Finding the pressure at which ZnTe (wurtzite) reaches a chosen lattice parameter c

In this exercise we ask at which pressure the lattice parameter c of ZnTe (wurtzite) reaches 6.9709 Å, within 0.0100 Å. We answer the question with PBEsol calculations in VASP. The calculations in this exercise can only be run at the following settings: 0, 2, 4 and 6 GPa.

Our first run is at 0 GPa, and it comes out at 7.0454 Å. Since the value is too high and pressure usually shortens the lattice parameters, there is no need to test settings on the other side. The next run, at 4 GPa, produces 6.8970 Å. The linear estimate based on the last two runs is about 2.0 GPa. Since 2 GPa is the nearest setting we have, we run there and find 6.9649 Å. This meets the target of 6.9709 Å within the tolerance, and the search is complete.